Among 12 crystals that contain selenium, we search for one with a Fermi velocity of 4.0 ×10⁵ m/s within 0.2 ×10⁵ m/s, calculating each candidate separately with PBEsol in Quantum ESPRESSO 7.5. Before these calculations, all structures were relaxed with a different method, PBE. The candidates, with their known mean atomic mass, are:

| candidate | structure | mean atomic mass (u) |
|---|---|---|
| CsTiSeO | Pmm2 | 68.9 |
| Hg2TeSe | R-3m | 151.9 |
| MnSe | NiAs type | 67.0 |
| ZnPtSe2 | P-3m1 | 104.6 |
| CrSe | NiAs type | 65.5 |
| RbTiSeO | Pmm2 | 57.1 |
| HgPbTeSe | R3m | 153.6 |
| NaInSe | P4/mmm | 72.3 |
| Hg2SeS | R-3m | 128.1 |
| TaPbSe2 | P-6m2 | 136.5 |
| NiPtSe2 | P-3m1 | 102.9 |
| TiSe | NiAs type | 63.4 |

Among crystals that contain selenium, earlier results show that the Fermi velocity is mostly higher where the mean atomic mass is higher. This rule guides the search.

The first candidate is Hg2SeS, whose Fermi velocity comes out as 5.2 ×10⁵ m/s. To bring the value down, NiPtSe2 is calculated (mean atomic mass 102.9 u, lower): 4.1 ×10⁵ m/s. This is the crystal we were looking for, so the search ends.